Picking one of the crystals that contain nitrogen by its mean nearest-neighbour distance

Which of these 12 crystals that contain nitrogen has a mean nearest-neighbour distance of 2.09 Å, within 0.01 Å? To answer that, the candidates were calculated one at a time with r2SCAN in VASP 6.6.1. What we did know from the start is the mean atomic mass of each crystal:

<table>
<tr><th>candidate</th><th>structure</th><th>mean atomic mass (u)</th></tr>
<tr><td>YAl2GaN4</td><td>P3m1</td><td>33.6</td></tr>
<tr><td>TaWCN</td><td>P-6</td><td>97.7</td></tr>
<tr><td>Mg3ZnW4N8</td><td>C2/m</td><td>61.6</td></tr>
<tr><td>TiCr3Mo4N8</td><td>P3m1</td><td>43.7</td></tr>
<tr><td>TaW3N4</td><td>Amm2</td><td>98.6</td></tr>
<tr><td>HfMoCN</td><td>P-6</td><td>75.1</td></tr>
<tr><td>TiMoN2</td><td>P-6</td><td>43.0</td></tr>
<tr><td>Ir2N</td><td>antifluorite</td><td>132.8</td></tr>
<tr><td>ScAlN2</td><td>P3m1</td><td>25.0</td></tr>
<tr><td>ZnCd5W2N8</td><td>P1</td><td>69.2</td></tr>
<tr><td>TaWN2</td><td>P4/mmm</td><td>98.2</td></tr>
<tr><td>LaYN2</td><td>P4/nmm</td><td>64.0</td></tr>
</table>

Earlier results for crystals that contain nitrogen show that those with a higher mean atomic mass mostly have a larger mean nearest-neighbour distance. That gives a sensible way to choose which candidate to try. The search begins with ScAlN2. Its mean nearest-neighbour distance is 1.94 Å. The result is below the target. I therefore moved to a crystal with a higher mean atomic mass, namely Mg3ZnW4N8 (61.6 u), which gives 2.13 Å. The value is too high. Going to a lower mean atomic mass leads to TiCr3Mo4N8 at 43.7 u, which gives 2.09 Å. This crystal is the answer, since its result is within the tolerance of the target.